The task was to find the biaxial strain in the (010) plane at which the mean nearest-neighbour distance of TaNbN2 (C2) reached 2.0928 Å, within 0.0004 Å. This was determined with PBE calculations in VASP 6.6.1. The available runs covered -1, -0.5, 0, +0.5 and +1 %, and nothing in between or beyond.

Run one was done at 0 % and gave 2.0909 Å. It was known that stretching a crystal usually moves its atoms apart. As the current value was too low, the search moved to +1 %, which gave 2.0939 Å.

The last two runs, joined by a straight line, indicated about +0.63 %. At +0.5 %, the closest available, the result was 2.0928 Å. This satisfied the target value, 2.0928 Å, within the tolerance. The search was stopped after three runs.